Search over biaxial strain in the (0001) plane for a target density of Al2NiCu4 (R3m)

I wanted to find the biaxial strain in the (0001) plane at which Al2NiCu4 (R3m) had a density of 6.76 g/cm³, to within 0.01 g/cm³, and ran PBE calculations in VASP to find it. Only the settings 0, +0.75, +1.5 and +2.25 % were available for runs, so I could not check anything in between.

At +1.5 %, the first result was 6.70 g/cm³. The result so far was too low, and stretching a crystal usually lowers its density. That pointed to 0 % as the next setting, which gave 6.83 g/cm³. Drawing a straight line through the last two results put the target at roughly +0.81 %, so I ran the closest available setting, +0.75 %. It gave 6.76 g/cm³. With that run inside the tolerance, the search was complete after three runs.

Below is the full list of runs, in the same order as they were made.

```
strain (%)  density (g/cm³)
1.5                    6.70
0                      6.83
0.75                   6.76
```